Among 16 crystals that contain gallium, we are looking for one with an effective hole mass of 1.90 mₑ, within 0.07 mₑ. We compute the effective hole mass for one crystal after another, using rSCAN in VASP. One thing to keep in mind is that the structures were relaxed with PBEsol before these calculations were done.

Earlier calculations give us the band gap of every candidate, as listed here:

```
candidate	band gap (eV)
AlGa3In2As5P (Cm)	0.8
AlGa3In2As3P3 (Cm)	1.2
Al2Ga3As5 (Imm2)	1.5
Al3Ga3InAs7 (Cm)	1.3
Al3Ga4Sb7 (R3m)	0.7
GdGa3O6 (Cm)	2.8
GaC2N (P222_1)	0.9
AlGaIn2O6 (P-6m2)	2.4
Al3Ga4N7 (R3m)	2.9
AlGa2Sb2P (I-4m2)	0.7
AlGa2P2N (Cm)	0.7
Al2Ga3Sb5 (Imm2)	0.8
Al3Ga3InSb7 (Cm)	0.9
GaInN2 (P6_3mc)	0.6
ScGa3O6 (R3)	4.0
Ga2InAs2P (Imm2)	0.8
```

Earlier results give a useful rule for crystals that contain gallium: where the band gap is larger, the effective hole mass is mostly larger as well. We let this guide the choice.

Starting with AlGa2P2N, the effective hole mass is 0.48 mₑ. This is below the target. The next crystal is Al3Ga4N7, whose band gap of 2.9 eV is larger. It gives 0.72 mₑ. As the result falls short of the target, ScGa3O6, with a larger band gap of 4.0 eV, is calculated next and gives 1.89 mₑ. This is the crystal we were looking for, so the search ends here.